Target: a minimum direct gap of 2.8 eV, within 0.2 eV. The candidates are 12 crystals of four elements. Their minimum direct gap is calculated one by one with SCAN in VASP 6.6.1. The structures used here come from an earlier relaxation with LDA. Each candidate's mean atomic mass is given in the following table.

\begin{tabular}{lrr}
\hline
candidate & structure & mean atomic mass (u) \\
\hline
Cs2RbBiF6 & Fm-3m & 67 \\
Cd3HgTe2Se2 & Pmm2 & 119 \\
ScGa2PO7 & Cm & 30 \\
Si2Ge3SnN8 & Pm & 36 \\
GaBSbAs & R3m & 69 \\
ScGaIn4N6 & P3m1 & 55 \\
CdHgSeS & P3m1 & 106 \\
Mg2TiSn3O10 & Cm & 38 \\
AlGaInN3 & P2\_1 & 42 \\
La2Ti3Ag2O10 & I4/mmm & 47 \\
Ba2HfTiO6 & P4/mmm & 60 \\
AlGa2In2N5 & R3m & 47 \\
\hline
\end{tabular}

Earlier results for crystals of four elements show a trend. Those with a higher mean atomic mass mostly have a smaller minimum direct gap. This guides the choice. The rule applies only to crystals of four elements.

CdHgSeS is calculated first. Its minimum direct gap is 0.2 eV.

The value falls short. A lower mean atomic mass should help. Ba2HfTiO6 has 60 u and gives 2.4 eV.

A straight line through the last two results puts the target at a mean atomic mass of about 52 u. Of the remaining candidates, ScGaIn4N6 comes nearest, at 55 u. It gives 0.7 eV.

For ScGaIn4N6, the value went the wrong way. The rule of thumb failed here. The mean atomic mass alone does not decide. The search continues. Since the value is too low, the next candidate is Si2Ge3SnN8, with a lower mean atomic mass of 36 u. Its result is 2.9 eV.

This is the crystal sought. The search is complete.